The target is a minimum direct gap of 5.269 eV for Si2GeN4 (Pm), with a tolerance of 0.008 eV. The setting varied is strain along [001] under uniaxial stress. Each run is an HSE06@PBE calculation in GPAW 26.7.0. Before these calculations, each structure had been relaxed with PBEsol. No setting other than -1.6, -0.8, 0, +0.8 and +1.6 % is open for a run.

At 0 %, the first result is 5.387 eV.

This is too high. One run does not show which way to go, so a second run is made at +0.8 %. It gives 5.337 eV.

A straight line through the last two runs reaches the target at about +1.89 %. The nearest available setting is +1.6 %. It gives 5.269 eV.

That is within the allowed distance from 5.269 eV. The search is complete.